Among 8 crystals of two elements, we want one with an effective electron mass of 0.236 mₑ, accepting a deviation of up to 0.005 mₑ. The candidates are run one by one with LDA in PySCF. The crystal structures were relaxed beforehand with r2SCAN, a different method from the one used for these values. Earlier calculations already give the minimum direct gap for every candidate. These values are collected here.

| candidate | structure | minimum direct gap (eV) |
|---|---|---|
| B6Sb | R-3m | 2.439 |
| MgSe | rock salt | 2.196 |
| CsAu | CsCl type | 1.534 |
| SrSe | rock salt | 2.542 |
| CaSe | rock salt | 2.934 |
| RbBr | rock salt | 3.831 |
| Si5Ge | P-3m1 | 1.018 |
| Si11Ge | P3m1 | 0.870 |

We let earlier results guide the search. For crystals of two elements, those with a larger minimum direct gap have mostly shown a larger effective electron mass.

The first candidate is MgSe, and its effective electron mass comes out as 0.271 mₑ. That is too high, so the next candidate should have a smaller minimum direct gap. We chose CsAu, whose minimum direct gap is 1.534 eV, and it gives 0.239 mₑ. This crystal is the one we were looking for, so the search stops here.